### The strain along [001] under uniaxial stress needed for a given volume per atom of CrSBr (Pmmn)

For CrSBr (Pmmn), the question is which strain along [001] under uniaxial stress gives a volume per atom of 20.70 Å³, with a tolerance of 0.03 Å³. The runs use LDA in CP2K. Calculations are available only at -1.6, -0.8, 0, +0.8 and +1.6 %.

A first run at 0 % yields 20.89 Å³. So far the value is too high. It is known that stretching a crystal usually gives it more volume, and this points to -1.6 % as the next setting. The calculation there gives 20.62 Å³. By a linear estimate from the last two runs, the target lies at about -1.13 %. The closest setting that can be used is -0.8 %, and it gives 20.76 Å³. The search ends without a match. Between -1.6 % and -0.8 %, two adjacent settings, the result crosses the target of 20.70 Å³, although neither comes within the tolerance. Of the two, -0.8 % comes closest with 20.76 Å³. Interpolating linearly gives a setting of about -1.14 %.

The runs are listed here in the order in which they were made.

| strain (%) | volume per atom (Å³) |
|---|---|
| 0 | 20.89 |
| -1.6 | 20.62 |
| -0.8 | 20.76 |